Which of these 13 crystals of space group I-4m2 that contain nitrogen reaches an elastic constant C12 of 103 GPa (within 4 GPa)? We check one candidate after another with SevenNet-l3i5 calculations in SevenNet 0.13.0. We start from the formation energy of the candidates, which earlier calculations have already provided.

```
candidate   formation energy (eV/atom)
Zr2HfNbN4                      −1.5478
YSc2Ga2N5                      −1.0952
GaCu2IN2                        0.3271
ScCu2IN2                       −0.2504
ZrHf2TaN4                      −1.5666
Sc2Ga2SbN5                     −0.6808
Zr2HfTiN4                      −1.7128
Al3P2N                         −0.6931
YSc2InN4                       −1.2867
Ta2Mo2CN                       −0.4218
B7SbN6                         −0.7634
ZrHf2NbN4                      −1.5769
Hf2NbAlN4                      −1.3014
```

For crystals of space group I-4m2 that contain nitrogen, earlier results suggest that the formation energy and the elastic constant C12 tend to move in opposite directions: a higher formation energy mostly means a lower elastic constant C12. That guides which candidate to try. First up is Al3P2N, with an elastic constant C12 of 53 GPa. Since that falls short, we go for a lower formation energy. Zr2HfNbN4, with a formation energy of −1.5478 eV/atom, gives 162 GPa. From the last two results, a straight line suggests a formation energy of about −1.0852 eV/atom. Among the remaining crystals, YSc2Ga2N5 with −1.0952 eV/atom is closest. It gives 73 GPa. Drawing a straight line through the last two points, the target should be near a formation energy of −1.2478 eV/atom. We take YSc2InN4 (−1.2867 eV/atom), the nearest one left, and get 101 GPa. So this crystal matches within the tolerance, and the search stops here.